The task is to find the biaxial strain in the (010) plane that brings the density of Cd3Te2Se (Imm2) to 5.754 g/cm³. A deviation of up to 0.009 g/cm³ is accepted. We use r2SCAN+rVV10 in VASP. Only the settings -1.5, -0.75, 0, +0.75 and +1.5 % are available for runs.

At 0 %, the first run yields 5.712 g/cm³. A value that is too low calls for a change of setting. Since stretching a crystal usually lowers its density, the change went toward -0.75 %. This gave 5.754 g/cm³. The result lies within the tolerance. No further runs are needed.